### Selecting among crystals that contain tungsten by density

For 8 crystals that contain tungsten, the density is calculated with PET-MAD-S 1.6 in UPET, candidate by candidate, until one reaches 8.6 g/cm³ within 0.3 g/cm³. The mean atomic mass of each candidate is already known and is listed below.

```
candidate          mean atomic mass (u)
Ti3WC4 (Pm-3m)                       47
RuWN2 (P3m1)                         78
W3PN2 (R32)                         102
Ir2RuW (Pmm2)                       167
WMoSi3Ge (Amm2)                      73
WMo4 (Fmmm)                         114
ZrWC (Pm)                            96
AgW3 (Cu3Au type)                   165
```

Earlier results for crystals that contain tungsten show that those with a higher mean atomic mass mostly have a higher density. The search uses this to choose the next candidate.

Calculation of ZrWC comes first and gives 11.9 g/cm³. Too high. The next candidate, WMoSi3Ge, has a lower mean atomic mass of 73 u and gives 8.8 g/cm³. With this value inside the tolerance, the crystal is the one sought, and the workflow finishes after two runs.